# The maximum zone-centre phonon frequency without LO shift across crystals that contain calcium and the search for a target value

Goal: a maximum zone-centre phonon frequency without LO shift of 1414.9 cm⁻¹, within 30.0 cm⁻¹, among 14 crystals that contain calcium. Method: MACE-MPA-0 in MACE 0.3.16, applied to one candidate after another. For each candidate, the mean atomic mass is already known:

\begin{tabular}{lr}
\hline
candidate & mean atomic mass (u) \\
\hline
CaAg4As2 (R-3m) & 88.8 \\
CaPbO2 (Pmma) & 69.8 \\
Ca2MgS3 (Immm) & 33.4 \\
CaZrAl2O6 (Imm2) & 28.1 \\
BaCaHf2O6 (Pmm2) & 63.0 \\
CaZr2Pb2 (P4/nmm) & 127.4 \\
Ca3SbN (Pm-3m) & 51.2 \\
Ca2TaInO6 (P4/mmm) & 47.2 \\
Ca2TiSnO6 (Amm2) & 34.3 \\
BaCa2Ti3O9 (Cmmm) & 33.7 \\
CaMgH4 (P2\_1/m) & 11.4 \\
CaLiIn2 (F-43m) & 69.2 \\
Ca2Ag2SbAs (Pmm2) & 82.1 \\
Ba3CaRu2S9 (P-3m1) & 62.8 \\
\hline
\end{tabular}

Earlier results on crystals that contain calcium help here. Where the mean atomic mass is higher, the maximum zone-centre phonon frequency without LO shift is mostly lower. The next candidate is chosen on this basis.

We start with Ca2MgS3. The result is 258.6 cm⁻¹. Below the target, so we move to a lower mean atomic mass. CaMgH4 (11.4 u) yields 1397.7 cm⁻¹. The target was 1414.9 cm⁻¹. This crystal meets it, so the search stops here.